The aim is the share of S replaced by Te that brings the Poisson's ratio of PbS (rock salt) to 0.282 within 0.001. The calculations use PET-OMat-S in UPET 0.3.1. Calculations are available only at 0, 25, 50, 75 and 100 %.

The first run, at 0 %, gives 0.272.

Starting from an extreme setting, the first run fell short of the target. With one side of the range excluded, 25 % was chosen next and gave 0.282.

The result meets the target of 0.282 within the tolerance, ending the search after two runs.